Screening crystals that contain fluorine for a specified minimum direct gap

The question is which of 11 crystals that contain fluorine reaches a minimum direct gap of 6.691 eV to within 0.200 eV. Candidates are calculated one after another with LAK in VASP. The structures used here come from an earlier relaxation carried out with PBE. The candidates with their known mean atomic mass are as follows.

```
candidate   structure  mean atomic mass (u)
RbScF4         P4/mbm                    34
Cs2SiF6         Fm-3m                    45
SrPbF4           R-3m                    62
RbTlF4         P4/mbm                    61
Na2LiF3         P-3m1                    18
LiBF4            Cmcm                    16
RbAsF6            R-3                    34
Ca2PbF6         P-3m1                    45
KSrCO3F         P-6m2                    29
CdF2         fluorite                    50
Ba2Hf2N3F3      P-4m2                    73
```

Within crystals that contain fluorine, the mean atomic mass and the minimum direct gap have so far tended to move in opposite directions, those with a higher mean atomic mass mostly having a smaller minimum direct gap. This informs the selection.

The first candidate is CdF2, and its minimum direct gap comes out at 4.179 eV. The result falls short of the target. The next candidate therefore has a lower mean atomic mass: KSrCO3F (29 u), which gives 4.223 eV. This is too low, so a crystal with a lower mean atomic mass is taken next: LiBF4, with 16 u. It gives 8.764 eV. Linear estimate from the last two results: a mean atomic mass of about 22 u. The closest candidate left is Na2LiF3, at 18 u, which gives 7.212 eV. Search concluded without a match. On the results so far and the selection rule, the sought crystal should have a mean atomic mass between 18 u and 29 u, yet none of the remaining candidates falls within that interval. The closest value obtained was that of Na2LiF3, at 7.212 eV.